Among 10 crystals of space group F222, I looked for one with a phonon-limited resistivity at 300 K of 33.4 μΩ cm (within 0.9 μΩ cm), calculating candidates one by one with r2SCAN in the unnamed plane-wave code. The table below gives the Drude plasma energy of the candidates, taken from earlier calculations.

| candidate | Drude plasma energy (eV) |
|---|---|
| TaSiGe | 3.776 |
| TiWSi2Ge2 | 3.330 |
| TiSiGe | 5.142 |
| TiNbSi2Ge2 | 4.218 |
| TiMoSi4 | 3.216 |
| TiVSi2Ge2 | 3.851 |
| TiTaSi4 | 4.350 |
| ZrTiSi2Ge2 | 5.275 |
| TiWSi4 | 3.325 |
| TiNbSi4 | 4.248 |

The choice of the next candidate is guided by earlier results for crystals of space group F222, in which a higher Drude plasma energy mostly coincided with a lower phonon-limited resistivity at 300 K.

For the first candidate, TiWSi2Ge2, the phonon-limited resistivity at 300 K comes out as 41.9 μΩ cm. That is too high, so the next candidate should have a higher Drude plasma energy: TiVSi2Ge2, at 3.851 eV. It gave 16.5 μΩ cm. Too low, so TaSiGe was next, as its Drude plasma energy of 3.776 eV is lower. The result was 33.3 μΩ cm. That matches the target of 33.4 μΩ cm, so this crystal is the one looked for.